This section determines, by PBEsol calculations in the unnamed plane-wave code, the biaxial strain in the (110) plane that brings the volume per atom of ZnCu2O4 (I4_1/a) to 10.206 Å³ within 0.005 Å³. Runs can be performed at -1, -0.5, 0, +0.5 and +1 %, and at no other setting.

The search begins at -0.5 %, where the value obtained is 10.154 Å³. It is known that stretching a crystal usually gives it more volume. With the present value too low, the next run uses 0 % and gives 10.179 Å³. The linear estimate based on the last two runs is +0.54 %. At +0.5 %, the nearest setting available, the result is 10.203 Å³. The tolerance is met, and no further runs are needed. The search took three runs.